One candidate at a time, r2SCAN+D3(BJ) calculations in GPAW give the effective electron mass of 11 crystals that contain cadmium, until one reaches 0.125 mₑ within 0.010 mₑ. The table below collects the band gap of all candidates, as obtained in earlier calculations.

\begin{tabular}{lrr}
\hline
candidate & structure & band gap (eV) \\
\hline
BeCd2Se3 & P3m1 & 1.486 \\
Zn2CdS3 & P3m1 & 2.011 \\
RbKCd2F6 & Fm-3m & 3.821 \\
ZnCd3Se2S2 & Cmm2 & 1.390 \\
Be2Cd2TeSe3 & Pmm2 & 1.425 \\
Cs2CdCl2F2 & P4/mmm & 4.090 \\
MgCd3Se2S2 & Cmm2 & 1.769 \\
ZnBe2CdTeSe3 & Pmm2 & 1.567 \\
CdI2 & P4\_2/nmc & 2.614 \\
MgCd2Cl6 & P-31m & 4.434 \\
CdTe & wurtzite & 1.284 \\
\hline
\end{tabular}

Earlier results for crystals that contain cadmium show that those with a larger band gap mostly have a larger effective electron mass. The search uses this to choose the next candidate. For RbKCd2F6, the first candidate, the result is 0.456 mₑ. The result is too high, so the next candidate has a smaller band gap: CdTe, with 1.284 eV. It gives 0.097 mₑ. Linear estimate from the last two results: a band gap of about 1.482 eV. Nearest candidate left: BeCd2Se3, with 1.486 eV, giving 0.140 mₑ. The linear estimate from the last two results is a band gap of about 1.416 eV. The closest remaining candidate is Be2Cd2TeSe3, with 1.425 eV. It gives 0.173 mₑ. For Be2Cd2TeSe3, the result moved the wrong way. The band gap is therefore not the only factor, and the search continues. With the value too high, ZnCd3Se2S2 follows, with a smaller band gap of 1.390 eV. It yields 0.131 mₑ. The search ends with ZnCd3Se2S2, whose result of 0.131 mₑ meets the target.